Screening crystals that contain nitrogen by density

Which of 14 crystals that contain nitrogen has a density of 5.44 g/cm³, within 0.40 g/cm³? We calculate the density with PBE in CP2K, one candidate after another. For all candidates, the mean atomic mass is known in advance, as the following table shows.

| candidate | structure | mean atomic mass (u) |
|---|---|---|
| HfNbV2N4 | P-6m2 | 53.66 |
| GaIn3N4 | Cm | 58.78 |
| ScAlN2 | C2 | 24.99 |
| TiPbN2 | P-6m2 | 70.77 |
| Ga5BP3N3 | Cm | 41.20 |
| HfNbN2 | Pmmn | 74.85 |
| Hf2WCN2 | P3m1 | 96.81 |
| Hf4C3N | R-3m | 95.50 |
| Al3Sb2N | P3m1 | 56.41 |
| Cs2Cd3SeN2 | P6/mmm | 88.75 |
| WN | P6_3/mmc | 98.92 |
| AlB2PN2 | P3m1 | 17.93 |
| ZrHfN2 | C2/m | 74.43 |
| AlB5N6 | P3m1 | 13.76 |

The choice follows a trend from earlier results for crystals that contain nitrogen: where the mean atomic mass is higher, the density is mostly higher as well.

The search starts at HfNbV2N4, whose density is 8.93 g/cm³. To bring the result down, we take a crystal with a lower mean atomic mass, namely ScAlN2 at 24.99 u. Its result is 4.12 g/cm³. Drawing a straight line through the two latest results, we expect the target at a mean atomic mass of about 32.86 u. We take Ga5BP3N3, at 41.20 u the closest left, and obtain 4.58 g/cm³. After three runs, the search ends without a match. The results so far and the rule that guides the search place the wanted crystal at a mean atomic mass between 41.20 u and 53.66 u, yet none of the untried candidates falls in this range. The closest result is that of Ga5BP3N3, at 4.58 g/cm³.